# Biaxial strain in the (001) plane as a handle on the in-plane stress of SiGe5N8 (I-4)

The goal is an in-plane stress of 2.6 GPa, within 0.5 GPa, for SiGe5N8 (I-4). The setting to adjust is the biaxial strain in the (001) plane, and each run uses PBE in VASP 6.6.1. The settings that can be run are -2, -1, +1 and +2 %, and nothing in between.

The first run, at +2 %, gives 5.4 GPa. So far the result is too high, and it is known that more stretching needs more tensile stress. The search therefore continues with -1 % and obtains -2.6 GPa. The last two runs, joined by a straight line, point to about +1.0 %. At +1 %, the nearest setting available, the result is 2.7 GPa. That is close enough to 2.6 GPa to lie within the tolerance, so the search stops after three runs.